### Screening crystals that contain tungsten by minimum direct gap

Looking for a minimum direct gap of 1.617 eV within 0.030 eV among 11 crystals that contain tungsten, calculating one candidate at a time with MS2 in VASP. The structures used here were relaxed with rev-vdW-DF2 first.

The mean atomic mass of each candidate is already known:

| candidate | mean atomic mass (u) |
|---|---|
| WMoTe4 (P-6m2) | 131.7 |
| WMoTe3Se (P3m1) | 123.6 |
| WMoTe3S (Pmc2_1) | 115.8 |
| WMoSe4 (P-6m2) | 99.3 |
| WTe2 (P6_3/mmc) | 146.3 |
| WMoSeS3 (P3m1) | 75.8 |
| WMoS4 (P-6m2) | 68.0 |
| WSiSnO6 (R3) | 47.4 |
| W2Mo2Te5Se3 (P3m1) | 119.5 |
| W4Te3Se5 (Pm) | 126.1 |
| W2SeS3 (P2/m) | 90.5 |

Among crystals that contain tungsten, a higher mean atomic mass mostly goes with a smaller minimum direct gap in earlier results. We use that to guide the choice.

WMoTe3S goes first and gives 0.865 eV. Too low, so we chose WSiSnO6, with a lower mean atomic mass of 47.4 u. It gives 1.628 eV. This is the crystal we were looking for, found after two runs.